Which of 11 crystals of three elements has a volume per atom of 24.55 Å³, within 0.50 Å³? The volume per atom is calculated with r2SCAN in the unnamed code, one candidate at a time.

The following table lists the mean atomic mass of each candidate, which is already available.

```
candidate,structure,mean atomic mass (u)
BaRh2As2,I4/mmm,98.60
InAuSn,R-3m,143.50
In2CoF4,I4/mmm,52.08
MgZn4O5,C2/m,36.58
NbPbS2,P6_3/mmc,91.06
BiVO4,I4_1/amd,53.99
Al3GaO6,Cm,24.67
Na2MoO4,Cmcm,29.42
Ti2TaC3,P-3m1,52.12
VNi3Si8,Cmmm,37.64
Hf4C3O,R-3m,95.75
```

Among crystals of three elements, a higher mean atomic mass has mostly gone with a larger volume per atom in earlier results, and the search uses this as a guide.

A first calculation for Ti2TaC3 gives 10.49 Å³. Below the target, the search moves to a higher mean atomic mass and takes InAuSn (143.50 u). This gives 24.40 Å³. This crystal satisfies the tolerance and is the one looked for, and the search concludes after two runs.